The question addressed here is what biaxial strain in the (001) plane gives IrSn4 (Ccce) a density of 9.310 g/cm³, to within 0.020 g/cm³. Each step is a calculation with MACE-MPA-0, carried out in MACE 0.3.16. The available settings are limited to -1.5, -0.75, 0, +0.75 and +1.5 %.

Starting at +1.5 %, the value obtained is 9.221 g/cm³.

It is known that stretching a crystal usually lowers its density. As the value at this point was too low, +0.75 % was chosen next and returned 9.302 g/cm³.

This is within the tolerance of the target, so the search ends here.